This section reports on a search among 10 crystals of space group R3m for one with a density of 4.29 g/cm³, with a tolerance of 0.10 g/cm³. Each candidate is calculated in turn with PBEsol in SIESTA 5.4.2. The mean atomic mass of each candidate is already known and is listed in the following table.

```
candidate   mean atomic mass (u)
AlInO3                        38
MgGa2O4                       33
ZnCuO2                        40
Si7Ge3Sn4                     64
Li4CdAu2Sn                    82
Si6Ge2PbC5                    42
In4As3N                       87
AlBAsN                        32
CoPdSeO                       65
GaB3As4                       50
```

Earlier results for crystals of space group R3m show that those with a higher mean atomic mass mostly have a higher density, and this guides the choice of candidates. The search started from Si6Ge2PbC5, for which the calculated density is 4.76 g/cm³. As the value is too high, the search moved to a lower mean atomic mass, taking MgGa2O4 (33 u). The outcome was 5.15 g/cm³. The result for MgGa2O4 did not follow the rule of thumb and moved away from the target. The mean atomic mass is therefore not the sole determinant, and the search continues. Because the result is too high, a candidate with a lower mean atomic mass followed, namely AlBAsN with 32 u. The calculated value is 4.20 g/cm³. This crystal meets the requirement, and the search is accordingly closed.